We want the density of SiC (P6_3mc) to be 3.11 g/cm³, give or take 0.01 g/cm³. The setting we change is the biaxial strain in the (0001) plane. Each run is an MEAM calculation in LAMMPS. Pick from -1, 0, +1 and +2 %. Those are the only settings we can run.

We start at 0 %. The result is 3.22 g/cm³. The last value was too high. Since stretching a crystal usually lowers its density, the right move is toward +2 %. The result there is 3.11 g/cm³. Good, that is within the tolerance. No more runs are needed.